## Strain along [001] under uniaxial stress as a control parameter for the uniaxial stress of BaSrHf2O6 (P4/mmm)

For BaSrHf2O6 (P4/mmm), the strain along [001] under uniaxial stress required to bring the uniaxial stress to 3.703 GPa, within 0.800 GPa, was established by a series of PBEsol calculations with VASP 6.6.1. Only the settings -2.4, -1.2, +1.2 and +2.4 % could be sampled in the calculations.

The first calculation, performed at −1.2 %, yielded −4.232 GPa. The value obtained so far was too low. Since more stretching needs more tensile stress, the search moved to +1.2 %, which gave 3.722 GPa. This result agrees with the target within the tolerance, so that no further runs were required. Interpolation between the runs places a value of exactly 3.703 GPa at about +1.19 %.